Among 9 crystals of two elements, we look for one with a basal-plane product of resistivity and mean free path of 4.3 ×10⁻¹⁶ Ω m², to within 0.4 ×10⁻¹⁶ Ω m². Each candidate is calculated in turn, with PBE in VASP 6.6.1.

For reference, these are the volumes per atom of the candidates from earlier calculations.

```
candidate  structure  volume per atom (Å³)
TaW2          I4/mmm                  16.7
ZrHf         WC type                  22.9
CdAg           P-3m1                  19.8
Sn2O       CdI2 type                  19.9
FeCo2         I4/mmm                  11.2
NiTc          P4/nmm                  12.7
NiMo          P4/mmm                  13.2
YAu2          I4/mmm                  21.2
FeCu        I4_1/amd                  11.8
```

For crystals of two elements, earlier results suggest a simple rule: a larger volume per atom mostly means a larger basal-plane product of resistivity and mean free path. We follow it here.

The first candidate is NiMo, and its basal-plane product of resistivity and mean free path comes out as 4.9 ×10⁻¹⁶ Ω m².

That is too high, so next we take a crystal with a smaller volume per atom: NiTc, whose volume per atom is 12.7 Å³. It gives 4.1 ×10⁻¹⁶ Ω m².

That is within the tolerance, so the search is over.